For WO3 (Pbcn), the pressure giving a lattice parameter b of 7.677 Å within 0.040 Å is located with MACE-MPA-0 calculations in MACE. Runs exist for 0, 4, 8 and 12 GPa and for no other setting.

At 4 GPa, the first run yields 7.597 Å.

As pressure usually shortens the lattice parameters and the result so far is too low, the search moves to 0 GPa, giving 7.796 Å.

The target of 7.677 Å falls between the results for 0 GPa and 4 GPa, two adjacent settings, and no available setting reaches it within tolerance. The closest run is 4 GPa, giving 7.597 Å. Straight-line interpolation puts the target at roughly 2.4 GPa.